For 14 crystals of two elements, the elastic constant C44 is calculated with r2SCAN+rVV10 in VASP 6.6.1, candidate by candidate, until one reaches 92.93 GPa within 5.00 GPa.

For each candidate, the formation energy is already known from earlier calculations:

```
candidate     structure  formation energy (eV/atom)
LaB6              Pm-3m                      -0.634
PbSe          rock salt                      -0.677
SiH               P-3m1                       0.046
SnSe2         CdI2 type                      -0.439
TiAs          rock salt                      -0.982
HfN           rock salt                      -2.070
InSb        zinc blende                      -0.202
Mg2Sn      antifluorite                      -0.244
InN            wurtzite                      -0.179
WTe2           P6_3/mmc                      -0.080
InAs           wurtzite                      -0.351
Al2Ru            I4/mmm                      -0.748
HgTe           wurtzite                      -0.149
BP             P6_3/mmc                      -0.085
```

Among crystals of two elements, a higher formation energy mostly goes with a lower elastic constant C44, according to earlier results. This guides the choice of candidates.

For Mg2Sn, the first candidate, the result is 39.45 GPa.

Since the value is below the target, a crystal with a lower formation energy is chosen next. This is Al2Ru, at -0.748 eV/atom, and it gives 186.23 GPa.

From the last two results, a linear estimate puts the target at about -0.428 eV/atom in formation energy. Among those left, SnSe2 is nearest at -0.439 eV/atom, and its result is 8.99 GPa.

The linear estimate from the last two results is a formation energy of about -0.585 eV/atom. The closest remaining candidate is LaB6, with -0.634 eV/atom. It gives 96.28 GPa.

This crystal is the one that was looked for, and the search ends after four runs.